### Screening of crystals of three elements for formation energy

Which of 10 crystals of three elements has a formation energy of -0.42 eV/atom, to within 0.10 eV/atom? To answer this, the formation energy is calculated for individual candidates in turn, using SCAN+rVV10 in VASP 6.6.1. The table below lists the mean nearest-neighbour distance of each candidate, as known from earlier calculations.

```
candidate     structure  mean nearest-neighbour distance (Å)
ScRhS      half-Heusler                               2.5449
AlGaO3           Cmc2_1                               1.8292
TiTa3Si8           C222                               2.5266
YAgO2              R-3m                               2.0986
FeNiPd2            P2/m                               2.5973
NbV5C3             P31m                               2.0171
GaBN2             P-4m2                               1.7027
Si2SnO6              C2                               1.6507
CdSnAs2           I-42d                               2.6261
AuPd2Sn          P4/mmm                               2.7980
```

Within crystals of three elements, earlier results show a higher formation energy for most of those with a larger mean nearest-neighbour distance. This serves as a guide in choosing among the candidates.

For ScRhS, the first candidate, the calculated formation energy is -1.17 eV/atom. To raise the result, the next crystal has a larger mean nearest-neighbour distance: AuPd2Sn, at 2.7980 Å. Its calculation gives -0.34 eV/atom. This crystal meets the target of -0.42 eV/atom within the tolerance and is the one sought.